Selecting from crystals of space group R3m by their bulk moduli

Which of 11 crystals of space group R3m has a bulk modulus of 71.3 GPa, within 5.0 GPa? To find out, the bulk modulus is calculated with MACE-MPA-0 in MACE for one candidate at a time. Values of the volume per atom, known from earlier calculations, are available for all candidates and are gathered below.

```
candidate	volume per atom (Å³)
Zr2MnCoSe2	17.2
ScInCdO4	14.2
YSc2In2N5	12.7
CdSnTeSe	28.4
Al2Ga3As4N	21.3
Ga2In5N7	14.9
Zn2SeS	22.0
Cd4Te2SeS	32.5
YInS2	26.2
CoNi4Pd8Pt3	14.2
SrNb3C6	12.7
```

Within crystals of space group R3m, earlier results show the bulk modulus mostly falling as the volume per atom rises, so that a larger volume per atom points to a lower bulk modulus. This guides the selection. A first calculation, for CoNi4Pd8Pt3, yields a bulk modulus of 183.7 GPa. Above the target as it is, this result calls for a crystal with a larger volume per atom. The choice falls on CdSnTeSe, with 28.4 Å³, which gives 39.1 GPa. A straight line through the last two results puts the target at a volume per atom of about 25.2 Å³. Of the crystals left, YInS2 comes nearest, at 26.2 Å³, and gives 28.9 GPa. The step to YInS2 did not bring the value closer to the target, despite the rule of thumb. Evidently the volume per atom is not the only factor, and the search proceeds. Since the value falls short of the target, the search moves to Zn2SeS, whose volume per atom of 22.0 Å³ is smaller. Its result is 62.3 GPa. A linear estimate from the two latest results places the target near a volume per atom of 20.9 Å³. Among the remaining candidates, Al2Ga3As4N (21.3 Å³) is closest, and its result is 72.6 GPa. Here the target of 71.3 GPa is met, and the crystal in question has been found after five runs.